Pressure as a handle on the change in volume per atom of Rb6BiAs (P4/mmm)

The task is to find the pressure that brings the change in volume per atom of Rb6BiAs (P4/mmm) to -22.6 %, within 0.7 %, using PET-OMat-S in UPET 0.3.1. Here the choice is fixed in advance: a run is possible at 1.5, 3, 4.5 and 6 GPa and at no other setting.

Our first run is at 3 GPa, and it returns -17.6 %. Since the value is above the target and one run doesn't show the direction, we add a second run at 6 GPa, which gives -25.9 %. If the change were linear, the target would be at about 4.8 GPa. Nearest to that is 4.5 GPa, and the run there gives -22.3 %. That is within the tolerance, so we stop.